Step by step: choosing the pressure for a wanted mean nearest-neighbour distance in BaS (rock salt)

The task: find the pressure at which BaS (rock salt) has a mean nearest-neighbour distance of 3.122 Å, give or take 0.001 Å. Calculations with LDA, run in Quantum ESPRESSO 7.5, will answer it. For this question, the allowed settings are 0, 0.5, 1 and 1.5 GPa. A run at any other setting is not possible.

Our first try is at 0 GPa, and it gives 3.141 Å. So far the value is too high. Since pressure usually brings the atoms closer together, the next setting should lie on the side this points to, so we try 0.5 GPa. It gives 3.132 Å. Next, we draw a straight line through the last two points. It meets the target near 1.06 GPa, so we run at 1 GPa, the closest setting, and get 3.122 Å. This result is close enough to the target of 3.122 Å, and the search stops here after three runs.